### Which of the crystals of space group R3m that contain phosphorus has the effective electron mass we want?

Which of these 9 crystals of space group R3m that contain phosphorus has an effective electron mass of 0.308 mₑ, within 0.010 mₑ? We calculate the effective electron mass for one candidate at a time, using r2SCAN in VASP.

Here is the minimum direct gap for each candidate, as found in earlier calculations:

| candidate | minimum direct gap (eV) |
|---|---|
| Cs4ZnAsP | 1.38 |
| B5As2P3 | 2.94 |
| GaIn4AsP4 | 0.49 |
| Rb4ZnAsP | 1.16 |
| Al5Sb2As2P | 0.97 |
| GaInP2 | 1.08 |
| SrPH | 2.03 |
| Al5As2P2N | 0.41 |
| Al7Sb2P5 | 1.09 |

We can use a trend seen in earlier results for crystals of space group R3m that contain phosphorus. Those with a larger minimum direct gap mostly have a larger effective electron mass, which tells us where to look.

We start with GaInP2. Its effective electron mass comes out as 0.109 mₑ.

We are below the target, which points to a larger minimum direct gap. The next candidate is SrPH, with a minimum direct gap of 2.03 eV, and it gives 0.398 mₑ.

That is too high, so next we try a crystal with a smaller minimum direct gap: Cs4ZnAsP, whose minimum direct gap is 1.38 eV. It gives 0.302 mₑ.

That is the crystal we wanted. The search ends here.